The target is a density of 4.75 g/cm³ for RbCdF3 (cubic perovskite), with a tolerance of 0.01 g/cm³. The setting to be varied is the biaxial strain in the (110) plane. All runs use PBE in VASP 6.6.1. Calculations are available only at the following settings: -2.25, -1.5, -0.75 and 0 %.

The first run, at 0 %, gives 4.64 g/cm³. So far the result is too low. It is known that stretching a crystal usually lowers its density. The search therefore moves to -1.5 %. The value there is 4.71 g/cm³. A straight line through the two latest results suggests about -2.36 %. Since -2.25 % is the nearest setting, we run there. It gives 4.75 g/cm³. This lies within the tolerance of the target, so the search ends.